For TiCoAs (half-Heusler), the question is which pressure yields a static permittivity of 27.31, within 0.09. The answer is sought through PBEsol calculations performed with VASP. Only the settings 0, 2.5, 5 and 10 GPa are accessible to the calculations.

At 0 GPa, the initial calculation yields 29.14. An extreme setting was used for the first run, and the resulting value exceeded the target. The remaining settings all lie on one side of it. Of these, 5 GPa came next and gave 28.15. The straight line through the previous two results meets the target at about 9.2 GPa. Taking the nearest available setting, 10 GPa, the value obtained is 27.36. With this result inside the tolerance, the search stops.